## Biaxial strain in the plane normal to [001] and the pressure of Ag (fcc)

The target was a pressure of 1.3 GPa, within 0.1 GPa, for Ag (fcc), to be reached by choosing the biaxial strain in the plane normal to [001]. The calculations were done with PBEsol in the unnamed plane-wave code. The settings open to the runs were limited to -1.68, -0.84, +0.47, +1.25, +2.01 and +4.68 %.

The starting point was -0.84 %, where the value came out as 0.6 GPa.

At this point the result was too low. It is known that stretching a crystal lowers the pressure in it, so the search moved to -1.68 %. This gave 1.3 GPa. This met the target within the tolerance. In all, two runs were made.